## Target minimum direct gap in crystals of four elements

The search looks among 12 crystals of four elements for one with a minimum direct gap of 3.255 eV ± 0.100 eV. Candidates are calculated one by one with r2SCAN in the unnamed code.

Values of mean nearest-neighbour distance from earlier calculations are available for all candidates and are shown in the following table.

| candidate | mean nearest-neighbour distance (Å) |
|---|---|
| HfTi2Pb3O9 (P4/mmm) | 2.13 |
| ZrTiPb2O6 (P4mm) | 2.06 |
| Ba2VSbO6 (Amm2) | 1.95 |
| Cd4HgTe4Se (R3m) | 2.78 |
| TaAlPb2O6 (Pmm2) | 2.05 |
| Zr2HfTiSe8 (I-42m) | 2.57 |
| Sc2Ag2TeSe3 (Fmm2) | 2.63 |
| CsPH2O4 (P2_1) | 1.46 |
| NaLiCu2Se2 (Immm) | 2.41 |
| Ba2CaTi3O9 (P-3m1) | 2.13 |
| Ti3SnPb2O9 (P-3m1) | 2.12 |
| LuYZr2O7 (Imma) | 2.13 |

Among crystals of four elements, a larger mean nearest-neighbour distance has mostly gone with a smaller minimum direct gap in earlier results, and the search uses this as a guide. The first candidate is TaAlPb2O6, with a minimum direct gap of 2.062 eV. Below target, so the search moves to Ba2VSbO6, with a smaller mean nearest-neighbour distance (1.95 Å), and obtains 3.228 eV. This value matches the target of 3.255 eV within the tolerance, so the search ends with this crystal.